# Finding the biaxial strain in the (001) plane at which Cs3RbCl4 (Cmmm) reaches a set minimum direct gap

At which biaxial strain in the (001) plane does the minimum direct gap of Cs3RbCl4 (Cmmm) reach 4.860 eV, within 0.010 eV? We answer this with PBE calculations in GPAW. Only the settings -1, 0, +1 and +2 % are available, so the search is limited to these values.

First setting: -1 %. Result: 4.992 eV. The value from the first run, made at the extreme setting, is too high. With only one direction left, we take 0 % next. The result is 4.942 eV. A straight line through the last two runs reaches the target at about +1.6 %. The nearest available setting is +2 %, which gives 4.753 eV. A linear estimate based on the last two runs gives +0.9 %. Next is +1 %, the closest available setting, with a result of 4.853 eV. This is within the tolerance, so the search ends here.

All runs so far are collected in the following table, in chronological order.

| strain (%) | minimum direct gap (eV) |
|---|---|
| -1 | 4.992 |
| 0 | 4.942 |
| 2 | 4.753 |
| 1 | 4.853 |